The question for this entry: at which biaxial strain in the (0001) plane does the minimum direct gap of WS2 (P6_3/mmc) reach 1.60 eV, within 0.03 eV? We answer it with GFN1-xTB calculations in tblite. Only 0, +1.2, +2.4 and +3.6 % are available as settings for a run.

We start at 0 % and get 2.15 eV. Because the first run already used an extreme setting and its value was too high, the search can only move in one direction. We tried +2.4 % next, which gives 1.77 eV. From the last two runs, a straight line predicts the target at roughly +3.5 %. The nearest setting on offer is +3.6 %. It yields 1.61 eV. That is close enough to 1.60 eV to count, so the search ends after three runs.